Which of 10 crystals of three elements has a transverse speed of sound of 3.089 km/s, within 0.080 km/s? To answer this, the transverse speed of sound is computed for each candidate in turn, with PBEsol in VASP. The volume per atom of each candidate, known from earlier calculations, is listed in the following table.

```
candidate         volume per atom (Å³)
Zn3HgTe4 (P3m1)                  29.54
GaIn3Sb4 (P-43m)                 33.07
Be2AlRh3 (P-3m1)                 11.41
LaScP2 (P4/mmm)                  22.75
Sr2RuH6 (Fm-3m)                  11.83
Rb4IF3 (Pm-3m)                   32.48
Hf3CN2 (P6_322)                  11.64
MgGeN2 (P3m1)                    11.97
Zn4TeS3 (P-43m)                  21.27
TiAl6Ni (C2/m)                   14.80
```

Previous results for crystals of three elements show volume per atom and transverse speed of sound varying in opposite directions in most cases, those with a larger volume per atom having a lower transverse speed of sound. This was used to direct the search.

The search begins with Rb4IF3, which gives 1.625 km/s. The result lies below the target, so TiAl6Ni, whose volume per atom is smaller at 14.80 Å³, is calculated next. It yields 3.513 km/s. The straight line through the two latest results indicates a volume per atom of about 18.77 Å³. Among those left, Zn4TeS3, at 21.27 Å³, is nearest. It yields 2.559 km/s. Within the set of candidates, the search produced no match. According to the results and the rule governing the search, a volume per atom between 14.80 Å³ and 21.27 Å³ would be required. No untried candidate has a value in this interval. The result closest to it was 3.513 km/s, for TiAl6Ni.